In this protocol the biaxial strain in the (110) plane is varied until the electronic permittivity of GaP (zinc blende), calculated with PBEsol in VASP 6.6.1, matches 10.763 within 0.020. The setup permits computations at -1, 0, +1 and +2 %, and no further settings are included in the series.

We begin at 0 %, where the calculation yields 10.616. This value is too low, and since a single run does not show which way to go, a second run is made at -1 %. It gives 10.521. A straight line through the last two runs reaches the target at about +1.5 %. The nearest available setting is +2 %, and there the calculation gives 10.926. The linear estimate from the last two runs places the target at roughly +0.8 %, so the next run is made at +1 %, the nearest setting available. It gives 10.749. Since this falls inside the tolerance, the search ends, after four runs in total.

All calculations made in the course of this search appear in the table below, in the order in which they were run.

```
strain (%),electronic relative permittivity
0,10.616
-1,10.521
2,10.926
1,10.749
```